Finding a target minimum direct gap for AlInO3 (P6_3/mmc) by varying the biaxial strain in the (10-10) plane

Our question is simple to state: what biaxial strain in the (10-10) plane brings the minimum direct gap of AlInO3 (P6_3/mmc) to 2.39 eV, to within 0.01 eV? Calculations with PBE in the unnamed code will tell us. Runs are available at -1, 0, +1 and +2 % and at no other settings.

Starting at 0 %, the calculation returns 2.47 eV. We are above the target, so we need a second point to see the trend. At +1 % we get 2.39 eV. We are now close enough to the target of 2.39 eV, and the search is complete after two runs.